Which of 10 crystals that contain zinc has a maximum zone-centre phonon frequency without LO shift of 532.19 cm⁻¹, within 20.00 cm⁻¹? To answer this, the maximum zone-centre phonon frequency without LO shift is computed with r2SCAN+D3(BJ), using the unnamed code, for one candidate at a time. The following table summarizes the volume per atom of the candidates, as obtained in earlier calculations.

\begin{tabular}{lrr}
\hline
candidate & structure & volume per atom (Å³) \\
\hline
ZnSnSe2 & R3m & 27.097 \\
ZnSe & zinc blende & 22.361 \\
ZnCdCl4 & C2/m & 22.905 \\
MgZn3S4 & P3m1 & 20.013 \\
Zn2GeSnN4 & Pc & 12.249 \\
ZnCu2SiS4 & Pmn2\_1 & 17.611 \\
TiZnF6 & R-3 & 12.419 \\
ZnSe & P4/nmm & 22.169 \\
ZnSn2O3 & P2\_1/m & 17.056 \\
NaScZn4N4 & P2/m & 11.165 \\
\hline
\end{tabular}

The choice is guided by earlier results for crystals that contain zinc, in which a larger volume per atom was mostly accompanied by a lower maximum zone-centre phonon frequency without LO shift.

1. The first candidate is ZnSe (P4/nmm), whose maximum zone-centre phonon frequency without LO shift comes out as 246.14 cm⁻¹.
2. Since the result is below the target, a crystal with a smaller volume per atom is chosen next. This is TiZnF6, whose volume per atom is 12.419 Å³, and its result is 653.96 cm⁻¹.
3. Drawing a straight line through the two most recent results points to a volume per atom near 15.330 Å³. Among the crystals left, ZnSn2O3, at 17.056 Å³, is nearest, and its result is 573.72 cm⁻¹.
4. The last two results, joined by a straight line, indicate a volume per atom of about 19.456 Å³. The next candidate is therefore MgZn3S4, whose volume per atom of 20.013 Å³ is closest, and the calculation gives 402.78 cm⁻¹.
5. A straight line through the last two results places the target at a volume per atom of about 17.774 Å³. Of the remaining candidates, ZnCu2SiS4 comes nearest, with 17.611 Å³, and it gives 525.73 cm⁻¹.

Since this result is within the tolerance of the target value, the search among the candidates is complete.